# Determination of the strain along [0001] under uniaxial stress required for a target mean nearest-neighbour distance in SrScCu10 (P6/mmm)

The aim was to identify the strain along [0001] under uniaxial stress at which SrScCu10 (P6/mmm) has a mean nearest-neighbour distance of 2.5800 Å, within 0.0020 Å. To this end, PET-OMat-S calculations were carried out with UPET 0.3.1. The search is limited to the values -3, -1.5, 0, +1.5 and +3 %, at which calculations can be performed.

A first run at 0 % gave 2.5572 Å.

The value obtained so far was too low. Since stretching a crystal usually moves its atoms apart, the search moved to +1.5 %, which gave 2.5707 Å.

A linear estimate based on the last two results places the target near +2.5 %. The closest available setting is +3 %, at which 2.5796 Å was obtained.

Agreement within the tolerance was thereby reached after three runs, and the search was ended.